The aim is to identify, among 13 crystals of space group I4/mcm that contain tellurium, a crystal with a formation energy within 0.030 eV/atom of -0.476 eV/atom. The formation energy is obtained with r2SCAN in GPAW 26.7.0 for a single candidate at a time. Previous calculations have established the mean nearest-neighbour distance of all candidates. The values are collected in the table that follows.

```
candidate	mean nearest-neighbour distance (Å)
GaHgTe2	2.84
KInTe2	3.04
GaInTe2	2.83
NaInTe2	3.00
InTlTe2	3.03
CdPbTe2	3.02
RbInTe2	3.05
AlTlTe2	2.84
GaTlTe2	2.85
LiGaTe2	2.82
GaAgTe2	2.81
AlGaTe2	2.82
InTe	3.02
```

Among crystals of space group I4/mcm that contain tellurium, a larger mean nearest-neighbour distance has generally gone together with a lower formation energy in earlier results, and the search makes use of this.

For NaInTe2, the first candidate, the calculation yields -0.744 eV/atom. The value lies below the target. The search therefore turns to GaTlTe2, whose mean nearest-neighbour distance of 2.85 Å is smaller, and obtains -0.458 eV/atom. The search thus ends with this crystal, whose value matches the target of -0.476 eV/atom within the tolerance.